Pressure needed for the target lattice parameter c of AlBiAsP (Pmm2)

At which pressure does the lattice parameter c of AlBiAsP (Pmm2) come to 6.244 Å, within 0.002 Å? We answer this with PBEsol calculations in VASP. Only the settings 0, 0.5, 1 and 2 GPa are available for runs.

The first run, at 0 GPa, gives 6.280 Å. So far the result is too high, and pressure usually shortens the lattice parameters. The search therefore moves to 1 GPa, giving 6.261 Å. A straight line through the last two runs reaches the target at about 1.89 GPa. The nearest available setting, 2 GPa, gives 6.244 Å. The target, 6.244 Å, is met within tolerance. Search complete.

Each run from this report appears below in the sequence in which it was made.

```
pressure (GPa)  c (Å)
0               6.280
1               6.261
2               6.244
```